This entry records a search for the strain along [110] under uniaxial stress at which TiVO4 (P-42_1m) has a density of 4.408 g/cm³, to within 0.008 g/cm³. All runs use PBEsol in the unnamed plane-wave code. It should be recorded that runs were possible at -3, -1.5, 0, +1.5 and +3 % and at no other settings.

At 0 %, the result was 4.514 g/cm³. Given that stretching a crystal usually lowers its density, a value that is too high indicates on which side the next setting should lie. Accordingly, +1.5 % was chosen and gave 4.464 g/cm³. The last two results, joined by a straight line, indicate roughly +3.2 %. At +3 %, the closest setting, the result was 4.409 g/cm³. The target is thus met within the tolerance, and the search concludes.